To identify the biaxial strain in the (0001) plane giving a density of 2.23 g/cm³ (tolerance 0.01 g/cm³) for Si (P6_3/mmc), we performed LDA calculations in the unnamed code at several settings. Runs are available at 0, +1.2, +2.4 and +3.6 % and at no other settings.

We began at 0 %, which yields 2.37 g/cm³. Given that stretching a crystal usually lowers its density, and that the value found so far is too high, the search continues at +2.4 %. The result there is 2.28 g/cm³.

From the last two runs, a linear estimate puts the target at approximately +3.7 %. At +3.6 %, the closest available setting, the value is 2.23 g/cm³. As this falls within the tolerance, the search stops, having taken three runs in total.

The table below lists all the calculations described above in the order in which they were carried out.

```
strain (%),density (g/cm³)
0,2.37
2.4,2.28
3.6,2.23
```